## Finding a target mean nearest-neighbour distance among crystals of space group Cm that contain nitrogen

Among 10 crystals of space group Cm that contain nitrogen, I searched for one with a mean nearest-neighbour distance within 0.030 Å of 2.270 Å, calculating the candidates one at a time with GFN1-xTB in tblite.

I already had the mean atomic mass for each candidate, as given below.

\begin{tabular}{lr}
\hline
candidate & mean atomic mass (u) \\
\hline
B4SbN3 & 25.9 \\
GaB3P2N2 & 24.0 \\
Al5GaP5N & 31.1 \\
In4AsN3 & 72.0 \\
AlB3PN3 & 16.6 \\
Al7As2P3N2 & 32.8 \\
Al3GaAs3N & 48.7 \\
Al4As2PN & 37.8 \\
B5P4N & 19.2 \\
B6SbN5 & 21.4 \\
\hline
\end{tabular}

For crystals of space group Cm that contain nitrogen, earlier results indicate that a higher mean atomic mass mostly goes with a larger mean nearest-neighbour distance, and I chose the candidates with this in mind. For the first candidate, B4SbN3, the mean nearest-neighbour distance is 1.567 Å. Too low, so I looked for a higher mean atomic mass and took In4AsN3 (72.0 u). The result is 2.280 Å. I therefore take this crystal as the answer to the search, after two runs in total.